## Pressure and the volume per atom of Pt3Te2Se4 (C2/m)

For Pt3Te2Se4 (C2/m), we look for the pressure at which the volume per atom equals 22.672 Å³ within a tolerance of 0.070 Å³. The answer is found by running PET-MAD-S 1.6 calculations in UPET at several settings. Runs can be carried out at 0, 0.5, 1 and 1.5 GPa and at no other settings.

At 0.5 GPa, the starting point, the calculation yields 23.500 Å³. The value so far was too high, and since pressure lowers the volume per atom, the search moved to 1.5 GPa, which gave 22.644 Å³. As this lies within the tolerance of the target, the search ended at this point.